In this example we search 10 crystals that contain nickel for a formation energy of −0.18 eV/atom, allowing 0.02 eV/atom, and we calculate the formation energy of one candidate at a time with PBEsol in GPAW. For each candidate the mean atomic mass is already known, as the following table shows.

```
candidate    structure  mean atomic mass (u)
NiSn4             Ccce                 106.7
HfTi2Ni2Si3         Pm                  59.5
Co3NiSiGe         P3m1                  56.0
FeNiP4            P2/m                  39.7
MnFeCo3Ni3       P-4m2                  58.0
Fe3Co2Ni         P-3m1                  57.3
Ni3PtRu3Ge4       P3m1                  87.7
TiNiSiGe            Pm                  51.8
AlCoNi            I4mm                  48.2
BaAl9Ni2        P6/mmm                  41.5
```

Since earlier results for crystals that contain nickel mostly pair a higher mean atomic mass with a higher formation energy, we can use the mean atomic mass to steer the search among these candidates. The search opens with HfTi2Ni2Si3, whose calculated formation energy is −0.51 eV/atom. Since the value is too low, the search turns to a higher mean atomic mass, choosing Ni3PtRu3Ge4 (87.7 u). It gives −0.19 eV/atom. That falls within the tolerance, so the search ends here with this crystal after two runs.